At what strain along [001] under uniaxial stress does the density of B2AsN (P-4m2) come to 4.88 g/cm³, within 0.01 g/cm³? Calculations with PBEsol in VASP answer this. The available settings are limited to -1.6, -0.8, 0, +0.8 and +1.6 %.

At 0 %, the first calculation yields 4.85 g/cm³. Our current value is too low, and stretching a crystal usually lowers its density. The search therefore moves to -1.6 %, which gives 4.90 g/cm³.

Drawing a straight line through the last two results, we expect the target near -0.96 %. We take the closest available setting, -0.8 %, and get 4.88 g/cm³. The result is close enough to the target, so we are done after three runs.